Crystals of space group P-4m2 that contain oxygen: looking for a given density

Out of 9 crystals of space group P-4m2 that contain oxygen, we want one whose density comes to 9.12 g/cm³, with a tolerance of 0.20 g/cm³. The density is computed with PET-OMat-S in UPET, one candidate after another. Each candidate comes with a known mean atomic mass, listed below.

```
candidate,mean atomic mass (u)
TiGeO4,30.75
Ti3VO8,26.88
ZrSnO4,45.66
Hf3GeO8,61.34
Zr2HfTiO8,44.73
HfNbO4,55.90
Hf3NbO8,63.03
HfGeO4,52.52
ZrGeO4,37.98
```

The choice is guided by what earlier results show for crystals of space group P-4m2 that contain oxygen: where the mean atomic mass is higher, the density is mostly higher as well.

The first candidate is TiGeO4, and its density comes out as 4.93 g/cm³. We are below the target. The next crystal, Hf3GeO8, has a higher mean atomic mass (61.34 u) and gives 9.15 g/cm³. That matches the target within the tolerance, and the search ends with this crystal.